The aim is the strain along [010] under uniaxial stress at which WSeS (Cm) has a minimum direct gap of 1.943 eV, within 0.005 eV. Runs with HSE06@PBE in GPAW 26.7.0 are used to find it. The crystal structures were relaxed beforehand with PBE+D3(BJ). The available settings are limited to -1.5, 0, +1.5 and +3 %.

A first calculation at 0 % yields 1.902 eV. Too low, but the direction is not yet known, so the next run is at +1.5 %. It gives 1.940 eV. This lies within the tolerance of the target, so the search ends.